## Target Debye temperature: candidates from crystals of three elements

Which of these 13 crystals of three elements comes to a Debye temperature of 178.6 K within 10.0 K? Candidates are taken one at a time, with SevenNet-0 calculations in SevenNet 0.13.0. Known values of mean atomic mass for all candidates:

| candidate | structure | mean atomic mass (u) |
|---|---|---|
| SnCO4 | P2 | 32 |
| Mg3ZnSe4 | Cmmm | 57 |
| Mn2CdO4 | I4_1/a | 41 |
| Fe2NiPt | P3m1 | 91 |
| In2AsP | Pmn2_1 | 84 |
| ZnCuO2 | P-4m2 | 40 |
| AlW2Mo3 | Pm | 114 |
| Cu5PdSn2 | Pm | 83 |
| ZrNb3N4 | P-6m2 | 53 |
| TiAu3Pt5 | Imm2 | 179 |
| Fe5Ni2Pt3 | P4/mmm | 98 |
| Hf2TiN2 | R3m | 87 |
| Nb2CO | Imm2 | 53 |

Among crystals of three elements, a higher mean atomic mass has mostly gone with a lower Debye temperature in earlier results. The search uses this as a guide. We begin with ZnCuO2. Its Debye temperature is calculated as 297.2 K. As the result is above the target, the next candidate should have a higher mean atomic mass. In2AsP, at 84 u, comes out at 233.0 K. A straight line through the last two results puts the target at a mean atomic mass of about 121 u. Of those left, AlW2Mo3 (114 u) is nearest, and it gives 178.5 K. That is the one. Three runs in all.